Target: a longitudinal speed of sound of 6.3 km/s for ScInN2 (P3m1), within 0.1 km/s. The setting varied is share of In replaced by Ga, and each run uses r2SCAN+D3(BJ) in the unnamed plane-wave code. The available settings are limited to 0, 33.3, 66.7 and 100 %.

A first run at 33.3 % yields 6.5 km/s.

This is too high, and one run does not show which way to move, so a second run is made at 0 %. It gives 6.3 km/s. This is within the tolerance, so the search ends.